Among 15 crystals that contain germanium, one with a formation energy of 0.3873 eV/atom (tolerance 0.0200 eV/atom) is wanted. Candidates are calculated singly with PET-OMat-S in UPET. The table lists the mean nearest-neighbour distance of each candidate, taken from earlier calculations.

```
candidate       structure  mean nearest-neighbour distance (Å)
V3Pd3Pt2Ge2          P3m1                                 2.51
HgGeAsN              P3m1                                 2.13
SiGe15               P3m1                                 2.48
YCrGe2               Cmcm                                 2.58
Pt2Ge                Pnma                                 2.48
NiGe                P2_13                                 2.46
NiPd2IrGe2         P4/nmm                                 2.44
Ba4Si5Ge3              C2                                 2.72
Ta2NbSi2Ge4          C222                                 2.63
CdGe2SnP4             I-4                                 2.45
Si3Ge6C                Cm                                 2.26
Si5GeSn2             Cmm2                                 2.46
Ge4Te2SeS            P2/m                                 2.84
ScGe2Sb3Te4Se4       C222                                 2.86
Ge3N4              P6_3/m                                 1.85
```

The choice of candidate follows a trend seen in earlier results for crystals that contain germanium: a larger mean nearest-neighbour distance mostly comes with a lower formation energy.

1. We start with Si3Ge6C. Its formation energy comes out as 0.2077 eV/atom.
2. The result is below the target. We move to a smaller mean nearest-neighbour distance and try HgGeAsN (2.13 Å), which gives 0.3996 eV/atom.

The search therefore ends here, with this crystal as the one sought.